**A screen of crystals that contain lithium for a chosen bulk modulus**

Among 8 crystals that contain lithium, we searched for one with a bulk modulus of 69.3 GPa, within 3.0 GPa, calculating the bulk modulus with PBE in VASP 6.6.1 for one candidate at a time.

For each candidate, the mean nearest-neighbour distance had been obtained in earlier calculations. These values are shown below.

```
candidate,structure,mean nearest-neighbour distance (Å)
Li2TaPO6,R-3,1.802
LiInO2,Cmmm,2.010
Li8SiGeO8,Amm2,1.823
Li4SiO4,Cmcm,1.789
LiTa2AgO6,R3,2.009
LiIn,CsCl type,2.941
LiAl3,Cu3Au type,2.846
Na3LiBr2Cl2,Cmm2,2.577
```

Previous results on crystals that contain lithium showed the mean nearest-neighbour distance and the bulk modulus mostly moving in opposite directions, those with a larger mean nearest-neighbour distance having a lower bulk modulus. This guided the search.

1. The search started with Na3LiBr2Cl2 and obtained 16.5 GPa.
2. The result fell short of the target, so a candidate with a smaller mean nearest-neighbour distance was calculated next. For LiInO2, with 2.010 Å, the result was 69.2 GPa.

This value fell within the tolerance, so the crystal was accepted and the search was concluded.